For GaIn3Sb4 (Amm2), we search for the share of Sb replaced by P that gives a mean nearest-neighbour distance of 2.604 Å, with a tolerance of 0.010 Å. The calculations use MACE-MPA-0 in MACE 0.3.16. You can pick from 0, 25, 50, 75 and 100 %, and no other settings are possible for the runs.

Our starting point is 0 %, with a result of 2.778 Å. The first run, at the outermost setting, gave a value that is too high. With that, the search can only move in one direction. Next comes 50 %, with a result of 2.602 Å. That is close enough to 2.604 Å, and the search ends after two runs.